### Selecting from crystals of space group R32 for a required density

The aim is to find which of 13 crystals of space group R32 has a density of 7.12 g/cm³ to within 0.30 g/cm³. Candidates are taken one at a time and calculated with PET-OMAD-S in UPET.

The table below lists the mean atomic mass of each candidate, which is already known.

```
candidate  mean atomic mass (u)
Mg5In                      39.4
LaIn2BO6                   47.5
SrZrAl2O6                  32.9
Mg5Pb                      54.8
Zr5Be                      77.5
Ta3Nb3Ge2                 120.9
HfAl2PbO6                  53.6
LaYAl2O6                   37.8
Sc2PbB2O7                  35.9
GaInO3                     46.5
BaHfAl2O6                  46.6
Au5Sn                     183.9
LaAl2BO6                   30.0
```

For crystals of space group R32, earlier calculations show that the density is mostly higher where the mean atomic mass is higher. We made use of this trend when choosing candidates. Our first candidate, HfAl2PbO6, gives a density of 8.55 g/cm³. Too high, so we move to a lower mean atomic mass. The candidate LaYAl2O6 has 37.8 u and gives 5.93 g/cm³. A linear estimate from the last two results gives a mean atomic mass of about 45.0 u. The closest remaining candidate is GaInO3, at 46.5 u. It gives 6.89 g/cm³. That matches the target of 7.12 g/cm³, and the search stops after three runs.